GePbO2 (Cm): adjusting pressure to obtain a required mean nearest-neighbour distance

The aim is to find the pressure at which GePbO2 (Cm) attains a mean nearest-neighbour distance of 2.008 Å (tolerance 0.001 Å). Calculations with rev-vdW-DF2 in VASP are used to answer this. The runs were restricted to 0, 2, 4 and 8 GPa, and no other settings can be evaluated.

At 8 GPa, the initial calculation yields 2.012 Å.

An extreme setting was used for the first run, and the resulting value exceeded the target. The remaining settings all lie on one side of it. Of these, 4 GPa came next and gave 2.008 Å. This lies within the tolerance, and the search ends here.